### A search over the thickness of a film with (001) faces for a given electron affinity of SiO2 (P4_12_12)

The exercise asked at which thickness of a film with (001) faces the electron affinity of SiO2 (P4_12_12) reached 4.594 eV, within 0.008 eV. Calculations with PBE in VASP were used to answer it. Calculations were limited to the settings 5.3, 7.1, 8.8 and 10.6 Å.

We began at 10.6 Å and obtained 4.445 eV. With the first run at the end of the available range and its result too low, every remaining candidate lay on one side. We took 7.1 Å next and obtained 4.554 eV. The direction was right, though the step was too small. A run at 5.3 Å, further along, gave 4.597 eV. This was within the tolerance of the target, and the search ended after three runs.